In this part we want to find which of 8 sheets that contain tellurium has an electron affinity of 4.01 eV, within 0.02 eV. The electron affinity is calculated for one candidate at a time with vdW-DF-cx in SIESTA 5.4.2. For each candidate, the mean nearest-neighbour distance is known from previous calculations:

| candidate | form | mean nearest-neighbour distance (Å) |
|---|---|---|
| GaTe | single layer | 2.577 |
| GeSnSb4Te8 | single layer | 3.027 |
| GeBi2Te4 | single layer | 3.045 |
| InTe | single layer | 2.829 |
| MnBi2Te4 | single layer | 2.994 |
| MoTe2 | 3 layers | 2.744 |
| MoTeSe | 2 layers | 2.624 |
| Bi2TeSe2 | turned 180°, Se over Te | 2.968 |

Among sheets that contain tellurium, earlier results show that a larger electron affinity is mostly found where the mean nearest-neighbour distance is larger. This guided our choice.

1. First we calculated GeSnSb4Te8: 4.12 eV.
2. The value is above the target, so we picked Bi2TeSe2, which has a smaller mean nearest-neighbour distance (2.968 Å). Its result is 4.83 eV.
3. This goes against the rule of thumb: Bi2TeSe2 takes us further from the target. Clearly the mean nearest-neighbour distance does not decide everything, so we continued. To lower the result, we selected MoTeSe, whose mean nearest-neighbour distance of 2.624 Å was smaller, and obtained 3.56 eV.
4. Drawing a straight line through the two latest results, we expect the target near a mean nearest-neighbour distance of 2.746 Å. The closest remaining candidate is MoTe2 at 2.744 Å, which gives 4.02 eV.

So this is the crystal we were looking for.